Calculations with PBE+D3(BJ) in VASP were used to find the pressure at which the volume per atom of MoAsI (Pnma) is 20.4 Å³, within 0.1 Å³. Only 0, 2, 4 and 6 GPa can be run, and nothing in between.

A first run at 0 GPa yields 22.2 Å³. The value so far is too high. Since pressure lowers the volume per atom, the next setting to try is 2 GPa, which gives 21.4 Å³.

Fitting a line through the last two results puts the target near 4.5 GPa. I ran the nearest setting, 4 GPa: 20.9 Å³. A straight line through the last two runs hits the target at about 6.0 GPa. The nearest available setting is 6 GPa, which gives 20.4 Å³. This meets the target within the tolerance. Total: four runs.